**Finding the share of Si replaced by Ge that gives Si (diamond) a chosen Poisson's ratio**

Target: a Poisson's ratio of 0.2271 for Si (diamond), within 0.0040, reached by adjusting the share of Si replaced by Ge. Method: Tersoff, in LAMMPS. Calculations are available only at the following settings: 0, 25, 50, 87.5 and 100 %.

A first calculation at 0 % returns 0.2753. The value obtained at the extreme setting used first is too high. This leaves only the settings on one side to be examined, beginning with 25 %, for which the calculation gives 0.2534.

From the last two results a linear estimate of 55 % follows. The nearest available setting to this is 50 %, which gives 0.2295. That is within the tolerance, and no further run is needed.